Here the goal is a formation energy of -0.27 eV/atom, to within 0.05 eV/atom, and the candidates are 11 crystals that contain molybdenum. Using PBEsol in VASP, we calculate them one at a time. Here is the known mean atomic mass for each candidate:

| candidate | structure | mean atomic mass (u) |
|---|---|---|
| MoB2 | R-3m | 39.19 |
| Nb2MoSi6 | C222 | 50.03 |
| TaW2Mo | C2/m | 161.15 |
| Hf3Mo2N5 | R-3m | 79.74 |
| Ti2NbAl12Mo | P4/mmm | 38.02 |
| HfTa2WMo2C6 | Pm | 82.35 |
| TaWMo | Amm2 | 153.58 |
| Mo6O | P-31m | 84.53 |
| Al2FeCo4Mo | R-3m | 55.19 |
| MnMo | CsCl type | 75.44 |
| Ba3Mo2O7 | I4/mmm | 59.66 |

Past results for crystals that contain molybdenum point the way, since a higher mean atomic mass in these crystals has mostly come with a higher formation energy. First up is Mo6O, and its formation energy is -0.09 eV/atom. The result is above the target, so we turn to a crystal with a lower mean atomic mass, namely MnMo (75.44 u), which gives 0.13 eV/atom. Contrary to the rule of thumb, MnMo takes us further from the target. The mean atomic mass is clearly not the whole story, but the search continues. For Al2FeCo4Mo, chosen for its lower mean atomic mass of 55.19 u after a result that was too high, the calculation gives -0.27 eV/atom. So this is the crystal we set out to find, and it took three runs to get there.